**Finding the thickness of a hydrogen-capped film with (010) faces that gives Si3Sn (Fmm2) a chosen band gap**

Using PBEsol in GPAW, I searched for the thickness of a hydrogen-capped film with (010) faces at which Si3Sn (Fmm2) has a band gap of 0.457 eV, with a tolerance of 0.040 eV. Prior to the calculations reported here, each structure was relaxed with r2SCAN. For this part of the report, the only settings that could be modelled were 4.8, 9.6, 14.5 and 19.3 Å.

I started at 19.3 Å, which gives 0.335 eV.

The first run used the setting at one end of the available range, and the value it gave was too low. This meant that only the settings on one side of it were left to try, so the next run used 9.6 Å, which gave 0.715 eV.

Since the target falls between the values at 9.6 Å and 19.3 Å, I tried 14.5 Å, which lies between them, and it gives 0.437 eV.

Since this is within the tolerance, the search stopped at this point, having taken three runs.